Consider 12 crystals of space group P3m1 that contain silver. Using PBE in VASP 6.6.1, we calculate the elastic constant C33 candidate by candidate until one reaches 202 GPa within 5 GPa.

Earlier calculations give the formation energy of each candidate, as listed in the table below.

```
candidate  formation energy (eV/atom)
TiAlAg                        −0.0564
LiAgCl2                       −1.1590
InAgPCl                       −0.3692
InCuAgPd                      −0.0035
LiAgF2                        −1.9273
AlCoAg                         0.0605
YAgSe2                        −1.0831
CuAgCl2                       −0.4234
InAgAu3                       −0.0713
GaAgO2                        −0.9377
CuAgBr2                       −0.3582
In3NiAg                       −0.0504
```

Earlier results give a useful hint here. For crystals of space group P3m1 that contain silver, a higher formation energy mostly goes together with a higher elastic constant C33, so we can use the formation energy of each candidate to guide the choice. The search opens with YAgSe2, whose elastic constant C33 is 64 GPa. This is too low, so we turn to a crystal with a higher formation energy: AlCoAg, whose formation energy is 0.0605 eV/atom. It gives 200 GPa. This crystal is therefore the one we were looking for.